At which biaxial strain in the (0001) plane does the in-plane stress of Si3SnC4 (P3m1) reach -17.18 GPa, within 1.00 GPa? We answer this with calculations using LAK in VASP 6.6.1. Runs are available at -3, -1.5, +1.5 and +3 % and at no other settings.

To begin, we try +1.5 %. The result is 6.96 GPa.
The value so far is too high. We know that more stretching needs more tensile stress, so the next setting to try is -3 %. It gives -16.94 GPa.
That result is close enough to -17.18 GPa, and we can stop.